This search covers 11 crystals that contain niobium. The target is a density of states near the Fermi level of 0.515 states/eV per atom, within 0.020 states/eV per atom. LDA calculations in GPAW are run for one candidate at a time. The geometries used here come from an earlier relaxation with rev-vdW-DF2.

The known mean atomic mass of each candidate is given in the following table.

| candidate | mean atomic mass (u) |
|---|---|
| TaNbTe3Se (P3m1) | 122.6 |
| NbWSeS3 (P3m1) | 75.3 |
| TiNbS4 (P-6m2) | 44.8 |
| NbMoTe4 (P-6m2) | 116.5 |
| NbMoTeSe3 (P3m1) | 92.2 |
| NbC (R3m) | 52.5 |
| NbVTe2Se2 (P-6m2) | 92.8 |
| NbMoSe4 (P-6m2) | 84.1 |
| NbSi3Ge2C2 (P3m1) | 43.3 |
| Nb2SeS3 (P3m1) | 60.2 |
| NbSiC2 (P-3m1) | 36.3 |

Earlier results indicate a rule for crystals that contain niobium. Those with a higher mean atomic mass mostly show a higher density of states near the Fermi level. The search relies on this rule. The search begins with NbMoSe4, which gives a density of states near the Fermi level of 0.473 states/eV per atom. Too low, so we move to a higher mean atomic mass. The candidate is NbMoTeSe3, at 92.2 u. The calculation yields 0.503 states/eV per atom. This crystal meets the requirement. The search ends after two runs.